Choosing the strain along [11-20] under uniaxial stress for a target band gap in ScAlO3 (R3c)

The task is to find the strain along [11-20] under uniaxial stress at which the band gap of ScAlO3 (R3c) reaches 4.52 eV, within 0.01 eV. We answer this with PBE calculations in Quantum ESPRESSO. Runs can only be done at the following settings: 0, +1.2, +2.4 and +3.6 %.

The first run, at +1.2 %, gives 4.63 eV. Too high so far. To see which way the value moves, we try 0 % and get 4.69 eV. The linear estimate from the last two runs is about +3.4 %. At +3.6 %, the nearest available setting, we get 4.52 eV. This value is close enough to the target, and we stop after three runs.